For InAs (zinc blende), the lattice parameter a depends on the pressure. The aim is a lattice parameter a of 5.974 Å, within 0.008 Å. We calculate it with SCAN in VASP. The choice of setting is limited. A run can be made at 0, 1.5, 3 and 4.5 GPa only.

The first run, at 0 GPa, gives 6.090 Å.

So far the result is too high. It is known that pressure usually shortens the lattice parameters. The search therefore moves to 1.5 GPa. The value there is 6.040 Å.

Drawing a straight line through the last two points, we expect the target near 3.5 GPa. The run at 3 GPa, the nearest setting, gives 5.996 Å.

This moved toward the target but stopped short. A run further along, at 4.5 GPa, gives 5.956 Å.

The settings 3 GPa and 4.5 GPa are neighbours, and the target of 5.974 Å lies between their results. Neither result is within the tolerance. The closest is 4.5 GPa, with 5.956 Å. A straight line between the two results reaches the target at about 3.8 GPa.